**Matching a set minimum direct gap within crystals that contain platinum**

Which of the 8 crystals that contain platinum reaches a minimum direct gap of 2.26 eV, within 0.04 eV, follows from calculations with HSE06@PBE in GPAW, run for one candidate at a time. A separate method, rVV10, supplies the relaxed crystal structures used here.

Below, the table shows the mean atomic mass of each candidate, available beforehand.

| candidate | mean atomic mass (u) |
|---|---|
| ZrPt3Se4S4 (P2/m) | 93 |
| HfPtPbO4 (I4mm) | 92 |
| PdPtTe4O10 (P-1) | 61 |
| Pt3SnSe4S4 (P2/m) | 96 |
| PdPtSe4O10 (P-1) | 49 |
| Pt2Sn2Se5S3 (Pm) | 93 |
| Pt4SeS3O4 (P3m1) | 85 |
| PdPtS4O10 (P-1) | 37 |

For crystals that contain platinum, earlier results link a higher mean atomic mass to a smaller minimum direct gap in most cases. The choice of the next candidate follows this trend. A calculation for PdPtTe4O10, the first candidate, gives a minimum direct gap of 1.95 eV. That is too low, so the next candidate has a lower mean atomic mass: PdPtSe4O10, with a mean atomic mass of 49 u. It gives 2.23 eV. This crystal meets the target of 2.26 eV, so no further candidate follows.